To find which of 9 crystals of space group C2/c has a band gap within 0.200 eV of 3.855 eV, I calculated the candidates in turn with LDA, using GPAW 26.7.0. All structures had been relaxed with PBE first, and I used them as they were. I already had the mean atomic mass for all of them:

\begin{tabular}{lr}
\hline
candidate & mean atomic mass (u) \\
\hline
YTaO4 & 56 \\
NiP2 & 40 \\
Al2Ge2O7 & 28 \\
NaGaSi2O6 & 24 \\
KMnS2 & 40 \\
Ru2Mo & 99 \\
PtRu2 & 132 \\
NaBiO2 & 66 \\
KSbS2 & 56 \\
\hline
\end{tabular}

Among crystals of space group C2/c, a higher mean atomic mass has mostly gone with a smaller band gap in earlier results. I let that steer which candidate to try.

First up was Al2Ge2O7, at 3.271 eV.

That was too low. I tried NaGaSi2O6 next, with a mean atomic mass of 24 u, which is lower, and found 3.933 eV.

So this is the crystal I was looking for, and I stopped after two runs.